### Ga2TeSe (R3m): strain normal to the plane against biaxial strain in the (0001) plane

For Ga2TeSe (R3m), the strain normal to the plane depends on the biaxial strain in the (0001) plane. Using PBE+D3(BJ) in VASP 6.6.1, we search for the biaxial strain in the (0001) plane that gives 1.44 %, within 0.10 %. Consider only -2, -1, +1 and +2 %, since runs at any other setting are not possible here.

The run at +2 % returns -1.49 %.

The current result is too low. It is known that a crystal that is stretched in a plane usually gets thinner across it. The search therefore moves to -1 %, which gives 0.72 %.

The line through the two most recent results meets the target at roughly -2.0 %. Rounded to an available setting, this is -2 %, giving 1.40 %.

Since this agrees with the target 1.44 % within the tolerance, the search stops here.